The task is to find the strain along [11-20] under uniaxial stress that gives HgCdTe2 (P3m1) a mean nearest-neighbour distance of 2.8046 Å. The result may differ from the target by 0.0006 Å. Each run uses PET-OMAD-S in UPET 0.3.1. We can run calculations at the following settings only: -3, -2, -1 and 0 %.

The first setting tried is -1 %. The calculation gives 2.8117 Å. At this point the value is too high. The relevant fact is that stretching a crystal usually moves its atoms apart. This points to -2 % as the next setting. The run gives 2.8076 Å.

A straight line through the last two runs reaches the target at about -2.7 %. The nearest available setting is -3 %. It gives 2.8042 Å. This is within the tolerance of the target. The search stops here.